Calculations with PET-OMat-S, run in UPET, are used here to find the biaxial strain in the (0001) plane that brings the density of Pb2SeS (R-3m) to 7.699 g/cm³ within 0.010 g/cm³. The calculations can only be run at a fixed set of settings: -1.5, -0.75, 0, +0.75 and +1.5 %.

A first calculation is made at 0 %. It returns 7.649 g/cm³.

It is well established that stretching a crystal usually lowers its density. Given that the current value is too low, -1.5 % is the natural next choice, and it yields 7.753 g/cm³.

Drawing a straight line through the last two results points to roughly -0.72 %. The closest setting on offer, -0.75 %, yields 7.699 g/cm³.

With that, the target of 7.699 g/cm³ is met within the tolerance after three runs.